The goal is a band gap of 0.9 eV, within 0.2 eV, found among 8 crystals that contain gallium. The band gap of each candidate is calculated in turn with LDA in GPAW 26.7.0. The geometries used here had been relaxed with PBEsol first. Already known for all candidates is the mean atomic mass, listed below.

| candidate | mean atomic mass (u) |
|---|---|
| ScGaIn2P4 (P3m1) | 58.53 |
| GaNO4 (I-4) | 24.62 |
| AlGaSbP (R3m) | 62.36 |
| GaIn2P3 (P3m1) | 65.38 |
| AlGa2As2P (Imm2) | 57.87 |
| RbGaTeSe (Fmmm) | 90.44 |
| Ga3Co (P4_2/mnm) | 67.03 |
| AlGaB2N4 (Cm) | 21.79 |

The choice is guided by earlier results for crystals that contain gallium. There, crystals with a higher mean atomic mass mostly had a smaller band gap. First up is GaNO4, with a band gap of 4.2 eV. That is above the target. A crystal with a higher mean atomic mass should help, so Ga3Co (67.03 u) is next, giving 0.0 eV. The linear estimate is a mean atomic mass of about 57.94 u. AlGa2As2P, whose mean atomic mass is 57.87 u, comes nearest and gives 1.2 eV. Drawing a straight line through the last two results, the target should lie near a mean atomic mass of 60.16 u. The closest remaining candidate is ScGaIn2P4 (58.53 u), which gave 0.8 eV. This crystal meets the target, and we stop.